Here we have 10 crystals that contain phosphorus, and we look for one with a shear modulus of 34.4 GPa, within 3.0 GPa. The shear modulus is calculated for one candidate at a time with PET-OMAD-S in UPET. Here is the formation energy for each candidate, as found in earlier calculations:

```
candidate          formation energy (eV/atom)
MoP2 (C2/m)                             -0.64
Cd2Sn2As3P (C2)                         -0.09
Ga3As2P (Imm2)                          -0.34
Al4BiSbP2 (Pmm2)                        -0.21
In4As3P (R3m)                           -0.19
TaNbAsP (Cm)                            -0.87
AlGa4As3P2 (Cm)                         -0.37
InP (WC type)                            0.14
In3BAs2P2 (Pmm2)                        -0.01
AlGa2As2P (I-4m2)                       -0.37
```

Here is a helpful pattern from earlier results: among crystals that contain phosphorus, the shear modulus mostly falls as the formation energy rises. So we let the formation energy guide our choice. First we calculate MoP2 and get a shear modulus of 105.5 GPa. Since the result is too high, the next candidate should have a higher formation energy. We take InP (0.14 eV/atom) and get 23.0 GPa. With a straight line through the last two results, the target should be at a formation energy of about 0.03 eV/atom. Nearest to that among the rest is In3BAs2P2, at -0.01 eV/atom, which gives 33.4 GPa. This crystal matches the target of 34.4 GPa, so we are done after three runs.